Searching among crystals of space group I-4 for a given band gap

Among 11 crystals of space group I-4, we look for one whose band gap is 1.39 eV, allowing 0.10 eV. Each candidate's band gap is calculated in turn using PBEsol in Quantum ESPRESSO 7.5. The following table gives the formation energy of every candidate, as found in earlier calculations.

```
candidate    formation energy (eV/atom)
Al4SeC2S                        −0.4895
NaAuRe2O8                       −1.4167
LiLaW2O8                        −2.5458
AlGaInBiSb4                      0.0608
Y2AlGaN4                        −1.2235
LaScAlBiO6                      −2.8660
Si5PbN8                         −0.7083
Hf5SiN8                         −1.5082
MgSi2GeAs4                      −0.0346
HfGe5N8                         −0.3281
BPS4                            −0.3302
```

Among crystals of space group I-4, a higher formation energy has mostly gone together with a smaller band gap in earlier results. This trend, which we apply only within crystals of space group I-4, guides our choice.

The search starts with LiLaW2O8, for which the result is 4.08 eV.

The result is too high, so we pick HfGe5N8, which has a higher formation energy of −0.3281 eV/atom. Its calculation gives 1.44 eV.

We have therefore found the crystal in question and can stop here.